## Finding the share of Cl replaced by Br that gives LiCl (rock salt) a target mean nearest-neighbour distance

We look for the share of Cl replaced by Br at which LiCl (rock salt) has a mean nearest-neighbour distance of 2.7585 Å, within 0.0090 Å, using PBE calculations in Quantum ESPRESSO 7.5. Calculations are available only at the following settings: 0, 25, 50, 75 and 100 %.

Starting at 75 %, the run gives 2.7150 Å. The value is below the target, but the direction is not yet known, so we try 50 %. This gives 2.6661 Å. From the last two runs, a linear estimate gives about 97 %. The closest available setting, 100 %, yields 2.7551 Å. The search is complete, since the result now meets the target of 2.7585 Å within the tolerance. It used three runs.

For reference, the runs are repeated below in the sequence in which they were performed.

| share replaced (%) | mean nearest-neighbour distance (Å) |
|---|---|
| 75 | 2.7150 |
| 50 | 2.6661 |
| 100 | 2.7551 |